Our task is to find, among 13 lead-doped crystals, a crystal with a substitution energy of 2.731 eV, within 0.100 eV. Each candidate is calculated in turn with PBEsol, using VASP 6.6.1. From earlier calculations we already know the distance to the site's neighbours of each candidate, as listed in the following table.

| candidate | crystal structure | defect | mean distance to neighbours (Å) |
|---|---|---|---|
| BiVO4 | I4_1/a | Pb-doped, cell of 24 atoms | 2.4659 |
| In | bcc | Pb-doped, cell of 32 atoms | 3.2928 |
| MgIn2 | I4/mmm | Pb-doped, cell of 27 atoms | 3.2715 |
| InAg3 | Cu3Au type | Pb-doped, cell of 32 atoms | 2.9854 |
| PrInPt4 | F-43m | Pb-doped, cell of 24 atoms | 3.1943 |
| NaScO2 | R-3m | Pb-doped, +4.5% biaxial strain in the (0001) plane, cell of 28 atoms | 2.5904 |
| ScInN2 | R-3m | Pb-doped, −2% biaxial strain in the (0001) plane, cell of 28 atoms | 2.3788 |
| AlIn4P5 | R3m | Pb-doped, cell of 30 atoms | 2.6796 |
| PdPtGe | Amm2 | Pb-doped, cell of 27 atoms | 2.7053 |
| Ni3Sn2S2 | R-3m | Pb-doped, cell of 28 atoms | 2.8289 |
| GaIn3As4 | R3m | Pb-doped, cell of 32 atoms | 2.7709 |
| Li5In4 | P-3m1 | Pb-doped, cell of 36 atoms | 3.1519 |
| In2Pt8As | P4/mmm | Pb-doped, cell of 44 atoms | 2.8697 |

Among lead-doped crystals, a larger distance to the site's neighbours has mostly gone together with a lower substitution energy in earlier results. We use this trend to decide which candidate to try next. The search opens with Pb-doped Ni3Sn2S2, whose calculated substitution energy is 0.287 eV. As the last result is too low, we pick Pb-doped ScInN2, whose distance to the site's neighbours of 2.3788 Å is smaller, and find 2.719 eV. Since this is within the tolerance of the target, this crystal is the one we were looking for.